The task is to find, among 11 crystals that contain yttrium, one with a band gap of 1.177 eV within 0.070 eV. The band gap is calculated with PBE in VASP, candidate by candidate.

The mean atomic mass of each candidate is already known:

```
candidate,structure,mean atomic mass (u)
Y2ScInN4,I4/mmm,49
Y4MgScIr2,R-3m,101
YAl3N4,C2/m,28
SrYGaO4,I4mm,44
YScInN3,P3m1,48
YAlN2,R-3m,36
YSc2Ga2InN6,C2,43
Y2CdS4,I-42d,60
YAlGa4N6,P3m1,40
YCd4SbSO3,P4mm,74
Y2AlGaIn2N6,Pm,49
```

In earlier results for crystals that contain yttrium, the band gap is mostly smaller where the mean atomic mass is higher. This is used to pick candidates. Run 1, Y4MgScIr2: 0.000 eV. Since the value is too low, we pick YCd4SbSO3, whose mean atomic mass is lower at 74 u. The result is 0.000 eV. This is too low, so next is a crystal with a lower mean atomic mass: Y2AlGaIn2N6, with 49 u. It gives 1.231 eV. This crystal fits the target within tolerance, so the search stops here.